# Screening crystals that contain carbon for a target minimum direct gap

This search goes through 13 crystals that contain carbon one at a time, calculating the minimum direct gap with r2SCAN+rVV10 in the unnamed plane-wave code, until one reaches 2.693 eV within 0.100 eV.

For each candidate, the mean nearest-neighbour distance from previous calculations is listed below.

```
candidate	mean nearest-neighbour distance (Å)
Si6GeC7 (R3m)	1.89
Si3PbC4 (P3m1)	1.91
TiSi5C6 (P3m1)	1.90
K2PtC2 (P-3m1)	2.09
Si3CO8 (P3m1)	1.49
ZrSi6C7 (R3m)	1.91
SnC (P3m1)	2.18
HC2 (P2_1/c)	1.20
H3C4S2NO (P-1)	1.29
CdCN2 (R-3m)	1.51
ZrC (zinc blende)	2.20
H12C11S (P-1)	1.17
PH2C8OF3 (P-1)	1.31
```

Earlier results for crystals that contain carbon show that those with a larger mean nearest-neighbour distance mostly have a smaller minimum direct gap, which guides the choice here.

First up is ZrSi6C7, which gives 1.229 eV. Since that is too low, CdCN2 is run next for its smaller mean nearest-neighbour distance (1.51 Å). It gives 2.752 eV. This is the crystal we were looking for, so the search stops here.